Among 9 crystals that contain cadmium, we search for one with a minimum direct gap of 2.2 eV, within 0.1 eV, calculating each candidate in turn with PBE+D3(BJ) in Quantum ESPRESSO. We take the structures as relaxed with PBE and do not relax them again.

The mean atomic mass of every candidate is already known, as the table below lists.

\begin{tabular}{lrr}
\hline
candidate & structure & mean atomic mass (u) \\
\hline
ZnCdTe2 & R3m & 108.2 \\
GaInCdO4 & R3m & 51.6 \\
Zn2CdS3 & P3m1 & 56.6 \\
Zn4Cd4SeS7 & P3m1 & 63.4 \\
CdSeO4 & Cmcm & 42.6 \\
ZnCd2S3 & I-4m2 & 64.4 \\
CdAs2O6 & P-31m & 39.8 \\
ZnCdTe2 & Pmc2\_1 & 108.2 \\
Mg3CdTe4 & P-43m & 87.0 \\
\hline
\end{tabular}

In earlier results for crystals that contain cadmium, candidates whose mean atomic mass is higher mostly have a minimum direct gap that is smaller. This guides which one the search tries.

1. The search starts with ZnCdTe2 (Pmc2_1). Its minimum direct gap is 0.8 eV.
2. That is too low, so we pick a crystal with a lower mean atomic mass: CdSeO4, with 42.6 u. It gives 2.0 eV.
3. To raise the value, we try CdAs2O6, with a mean atomic mass of 39.8 u, which is lower. It returns 2.2 eV.

CdAs2O6 gives 2.2 eV, close enough to 2.2 eV, so we stop here.